This section identifies which of 12 films with (11-20) faces reaches a surface energy of 1.00 J/m² to within 0.03 J/m². Each candidate is calculated in turn with EAM in LAMMPS 22 Jul 2025.

Earlier calculations give the mean nearest-neighbour distance for every candidate, as listed in the following table.

<table>
<tr><th>candidate</th><th>crystal structure</th><th>film</th><th>mean nearest-neighbour distance (Å)</th></tr>
<tr><td>AgAu2Pd(11-20)</td><td>P-6m2</td><td>7.2 Å</td><td>2.720</td></tr>
<tr><td>AlCu(11-20)</td><td>WC type</td><td>5.6 Å</td><td>2.584</td></tr>
<tr><td>AuPt(11-20)</td><td>WC type</td><td>7.0 Å</td><td>2.662</td></tr>
<tr><td>MgZr(11-20)</td><td>R-3m</td><td>6.1 Å</td><td>2.985</td></tr>
<tr><td>Al(11-20)</td><td>hcp</td><td>10.0 Å</td><td>2.795</td></tr>
<tr><td>Al4Ag3(11-20)</td><td>R3m</td><td>7.3 Å</td><td>2.781</td></tr>
<tr><td>TaAl(11-20)</td><td>WC type</td><td>7.3 Å</td><td>2.736</td></tr>
<tr><td>CoPd(11-20)</td><td>R-3m</td><td>6.7 Å</td><td>2.547</td></tr>
<tr><td>Al4NiCu2(11-20)</td><td>R3m</td><td>4.1 Å</td><td>2.581</td></tr>
<tr><td>NiCu(11-20)</td><td>R-3m</td><td>3.8 Å</td><td>2.490</td></tr>
<tr><td>NiPd(11-20)</td><td>R-3m</td><td>6.7 Å</td><td>2.543</td></tr>
<tr><td>AlCuAg(11-20)</td><td>P3m1</td><td>7.0 Å</td><td>2.622</td></tr>
</table>

The choice of candidates follows a trend from earlier results for films with (11-20) faces: a larger mean nearest-neighbour distance mostly comes with a lower surface energy. The first candidate is NiPd(11-20), with a calculated surface energy of 1.77 J/m². Since the result exceeds the target, the next candidate has a larger mean nearest-neighbour distance. This is Al4Ag3(11-20) (2.781 Å), which gives 1.09 J/m². From the last two results, a linear estimate suggests a mean nearest-neighbour distance of about 2.812 Å. Among the remaining crystals, Al(11-20) (2.795 Å) is closest, and its value is 0.98 J/m². This crystal meets the target, and no further candidates are examined.